Using PBE in CP2K 2026.2, I compute the minimum direct gap of one candidate after another among 10 crystals of space group Cmcm until one is at 3.128 eV to within 0.200 eV. The crystal structures had been relaxed with PBEsol before these calculations. The table below gives the mean atomic mass of each candidate, which I already had.

\begin{tabular}{lr}
\hline
candidate & mean atomic mass (u) \\
\hline
KH2ClO & 18.5 \\
RbY2CuS4 & 56.9 \\
KTaO3 & 53.6 \\
NaY2CuS4 & 49.1 \\
PbBiClO2 & 96.7 \\
CsY2CuS4 & 62.8 \\
KY2CuS4 & 51.1 \\
AgBF4 & 32.4 \\
SrZnTeO & 74.1 \\
LiBF4 & 15.6 \\
\hline
\end{tabular}

From what I have seen before for crystals of space group Cmcm, the minimum direct gap tends to fall as the mean atomic mass rises. I pick candidates on that basis. I started with CsY2CuS4 and got 1.033 eV. To bring the value up I chose NaY2CuS4, whose mean atomic mass of 49.1 u is lower. Its result is 0.961 eV. The result for NaY2CuS4 moved away from the target, against the rule of thumb, so the mean atomic mass is not all that counts. To bring the value up I chose AgBF4, whose mean atomic mass of 32.4 u is lower. Its result is 3.250 eV. Close enough to 3.128 eV. This is the one.